Among 11 crystals of space group R32, one with a minimum direct gap of 2.461 eV, within 0.100 eV, is sought. Calculations use PBEsol in Quantum ESPRESSO, for one candidate at a time. These calculations start from structures relaxed beforehand with PBE.

For all candidates, the mean atomic mass is known in advance. It is given below.

```
candidate   mean atomic mass (u)
YAl2BiO6                      45
AlInO3                        38
CaZrAl2O6                     28
MgHfAl2O6                     35
MgZrAl2O6                     27
LaY3B4O12                     32
SrHfAl2O6                     42
CO2                           15
BaAl2SnO6                     41
LaIn3B4O12                    36
SrAl2SnO6                     36
```

Earlier results for crystals of space group R32 show that those with a higher mean atomic mass mostly have a smaller minimum direct gap. This guides the choice of candidate.

MgZrAl2O6 is calculated first. It gives 3.694 eV.

Since the result is too high, LaY3B4O12 comes next. Its mean atomic mass of 32 u is higher. The calculation gives 4.106 eV.

For LaY3B4O12, the value moved away from the target, contrary to the rule of thumb. The mean atomic mass alone does not decide the result. We continue. Since the result is too high, BaAl2SnO6 comes next. Its mean atomic mass of 41 u is higher. The calculation gives 0.309 eV.

This lies below the target. We therefore try MgHfAl2O6, whose mean atomic mass is lower, at 35 u. Its result is 3.769 eV.

Too high. The next candidate should have a higher mean atomic mass. AlInO3, at 38 u, gives 2.518 eV.

The crystal matches the target within the tolerance. The search ends.